Finding the biaxial strain in the (100) plane that gives Sc4GaN5 (C2/m) a target volume per atom

I look for the biaxial strain in the (100) plane at which the volume per atom of Sc4GaN5 (C2/m) comes to 11.084 Å³, within 0.030 Å³, using PET-OMat-S in UPET. Runs were possible only at -2, -1, 0, +1 and +2 %, so the answer is limited to these settings.

The run at 0 % comes first and gives 11.233 Å³.

The last result was too high. Since stretching a crystal usually gives it more volume, the target lies toward −1 %, and that run gave 11.081 Å³. It meets the target of 11.084 Å³ within the tolerance, so I made no further runs.